### Selection of a crystal from crystals of space group P4/mmm by its mean nearest-neighbour distance

Which of 14 crystals of space group P4/mmm has a mean nearest-neighbour distance of 2.759 Å, within 0.030 Å? The mean nearest-neighbour distance is calculated for one candidate at a time, with SevenNet-0 in SevenNet.

Known values of the mean atomic mass for the candidates are given in the following table.

| candidate | mean atomic mass (u) |
|---|---|
| Ba3Hf2TaO9 | 73 |
| Ba2LuCu3O6 | 61 |
| BaSc2HfO6 | 50 |
| TiAlBi2O6 | 59 |
| Ba2HfPbO6 | 76 |
| NaSbS2 | 52 |
| BaSr2Sn3O9 | 54 |
| Co6WMo | 79 |
| MnPd | 81 |
| Sr3Zr2HfO9 | 51 |
| TiCo6Mo | 62 |
| BaSrTi2O6 | 42 |
| Sr2CrHgS4 | 70 |
| Ba2TaAlSe6 | 96 |

The choice was guided by earlier results for crystals of space group P4/mmm, in which the mean nearest-neighbour distance is mostly larger where the mean atomic mass is higher. BaSc2HfO6 is calculated first. A mean nearest-neighbour distance of 2.151 Å is obtained. The last value lies below the target. Moving to a higher mean atomic mass, MnPd (81 u) is calculated, and 2.712 Å is obtained. Since the value is too low, a candidate with a higher mean atomic mass is chosen. Ba2TaAlSe6 (96 u) gives 2.738 Å. The target of 2.759 Å is matched within the tolerance by this crystal, and the search was closed after three runs.